The question is which of 10 crystals that contain copper reaches a minimum direct gap of 1.45 eV to within 0.03 eV. Candidates are calculated one after another with revTPSS in VASP. Geometries were taken from a prior relaxation with HSE06.

Known mean atomic mass of the candidates:

\begin{tabular}{lrr}
\hline
candidate & structure & mean atomic mass (u) \\
\hline
LaAlCu2O4 & C2/m & 45 \\
CuAgHgSiS4 & I-4 & 66 \\
CuInS2 & R-3m & 61 \\
MgCuAgSiS4 & I-4 & 44 \\
YCuS2 & R-3m & 54 \\
GaCuS2 & R-3m & 49 \\
CuBSe2 & I-42d & 58 \\
ZnCuAgSiS4 & I-4 & 49 \\
ScCuS2 & R-3m & 43 \\
AlCuS2 & R-3m & 39 \\
\hline
\end{tabular}

Earlier results for crystals that contain copper show that those with a higher mean atomic mass mostly have a smaller minimum direct gap. This guides the choice of candidates. First to be calculated is CuInS2, with 1.31 eV. The result falls short of the target. The next candidate therefore has a lower mean atomic mass: YCuS2 (54 u), which gives 2.35 eV. On a linear estimate the target corresponds to a mean atomic mass of about 60 u. Among those left, CuBSe2 lies closest with 58 u. Its result is 1.43 eV. This crystal meets the target of 1.45 eV, which concludes the search after three runs.